The aim was to find the biaxial strain in the (100) plane for which the band gap of AlInP2 (P-4m2) equals 2.09 eV within 0.01 eV. All runs used G0W0@PBEsol in VASP. All structures used here were relaxed beforehand with PBEsol. Calculations are available only at the following settings: 0, +0.8, +1.6 and +2.4 %.

The first run, at 0 %, gives 2.15 eV. A value above the target at the limiting setting restricted the search to the settings on the opposite side. Accordingly, +0.8 % was chosen for the second run, and it gave 2.09 eV. The result is within the tolerance, so no further runs were required.